I search for the strain along [0001] under uniaxial stress that gives Al2GaInO6 (R3) a transverse strain of -0.18 % (tolerance 0.04 %), calculating with RPBE in the unnamed code. Runs are possible at -2, -1, +1 and +2 % only, so I have to work with those points.

I start at -2 %, which gives 0.41 %.

A crystal that is stretched in one direction usually shrinks across it. With the current value too high, that points me to -1 %, and the run there gives 0.20 %.

The linear estimate from the last two runs is about +0.8 %. Nearest setting available: +1 %. Result: -0.19 %.

This is close enough to -0.18 %, and the search ends.